## Finding the pressure that gives NiCuPdSn (F-43m) a chosen lattice parameter a

The pressure is adjusted until the lattice parameter a of NiCuPdSn (F-43m) lies within 0.0040 Å of 6.0366 Å. Each run uses PBEsol as implemented in Quantum ESPRESSO. The calculations are available only at the following settings: 0, 2.5, 5 and 7.5 GPa.

The search begins at 0 GPa, which gives 6.0959 Å. It is known that pressure usually shortens the lattice parameters. With the current value too high, this fixes the side on which the next setting lies. The run at 5 GPa gave 6.0388 Å. The target was 6.0366 Å, and this result lies within the tolerance. The search therefore ends.